Aim: to find the biaxial strain in the (001) plane at which the minimum direct gap of BaTiO3 (P4mm) reaches 2.35 eV, within 0.02 eV. Method: PBEsol calculations in ABINIT. Structural relaxation preceded these calculations and was done with PBE. The available settings are limited to -3.6, -2.4, -1.2 and 0 %, and each run uses one of these.

At -1.2 % the first result is 2.47 eV. This is too high. As the direction is not yet known, a second run is made at 0 %, giving 2.35 eV. The result agrees with the target of 2.35 eV to within the tolerance, so the search is complete after two runs.